The target is a mean nearest-neighbour distance of 2.565 Å for LiZr2BiSe6 (Pmm2), within 0.001 Å. We calculate with LDA in SIESTA to locate the pressure that gives it. Runs are available at 0, 0.5, 1, 1.5 and 2 GPa and at no other setting.

At 2 GPa, the first calculation yields 2.561 Å.

It is known that pressure usually brings the atoms closer together. As the present result is too low, the search continues with 1.5 GPa and finds 2.565 Å.

The value is close enough to the target, so the search concludes after two runs.